Finding the thickness of a film with (001) faces at which K3SbS4 (I-43m) reaches a target minimum direct gap

At which thickness of a film with (001) faces does the minimum direct gap of K3SbS4 (I-43m) reach 2.07 eV, within 0.01 eV? We answer this with PBEsol calculations in GPAW 26.7.0. Only a fixed set of settings can be used. These are 7.7, 11.5, 15.3 and 19.2 Å.

Our first calculation is at 7.7 Å. It yields 2.23 eV. We started at an extreme setting. The value there is too high. This leaves settings on one side only. Next comes 15.3 Å, with a result of 2.10 eV. We moved the right way but not far enough. At 19.2 Å we get 2.07 eV. It is within the tolerance. So three runs were enough to reach the target.